We want to find the pressure at which Mg3Sb2 (P-3m1) has a linear thermal expansion coefficient at 300 K of 15.7 ×10⁻⁶/K, within 0.2 ×10⁻⁶/K. To find it, we use calculations with PBEsol, carried out in VASP. Calculations are available only at the following settings: 0, 1, 2 and 3 GPa.

Our starting point is 0 GPa, which gives 17.4 ×10⁻⁶/K. Since the first run already sat at one end of the range of settings and its value was too high, the remaining candidates all lie on one side of it. Of these, 1 GPa comes next, and it gives 15.6 ×10⁻⁶/K. This lies close enough to the target, and we stop here. For exactly 15.7 ×10⁻⁶/K, interpolation between the runs gives about 0.94 GPa.